Which of these 10 lead-doped crystals comes to a substitution energy of 5.73 eV, within 0.20 eV? Each is calculated in turn with PBE using Quantum ESPRESSO.

Known from earlier work, the distance to the site's neighbours of each candidate is shown below.

| candidate | crystal structure | defect | mean distance to neighbours (Å) |
|---|---|---|---|
| Li2CuP | P6_3/mmc | Pb-doped, cell of 32 atoms | 2.9135 |
| AlInCdO4 | R3m | Pb-doped, cell of 28 atoms | 2.2256 |
| Ti2NbAlRu4 | R-3m | Pb-doped, cell of 32 atoms | 2.9072 |
| InAgSe2 | I-42d | Pb-doped, cell of 32 atoms | 2.8156 |
| AlOs2W | Heusler | Pb-doped, cell of 32 atoms | 2.7622 |
| Al6CoAg3 | P3m1 | Pb-doped, cell of 30 atoms | 2.6088 |
| Al2Pt | antifluorite | Pb-doped, cell of 24 atoms | 2.7146 |
| Ti3Sb | Pm-3n | Pb-doped, cell of 32 atoms | 2.9735 |
| In | I-43m | Pb-doped, cell of 29 atoms | 3.6587 |
| MnPtSb | half-Heusler | Pb-doped, cell of 24 atoms | 2.7721 |

Earlier results for lead-doped crystals show that those with a larger distance to the site's neighbours mostly have a lower substitution energy. This guides the choice among the candidates.

First comes Pb-doped InAgSe2, whose substitution energy is 0.92 eV. This is too low, so a crystal with a smaller distance to the site's neighbours is next: Pb-doped AlInCdO4, with 2.2256 Å. It gives 5.63 eV. That settles the search: this crystal is the one wanted.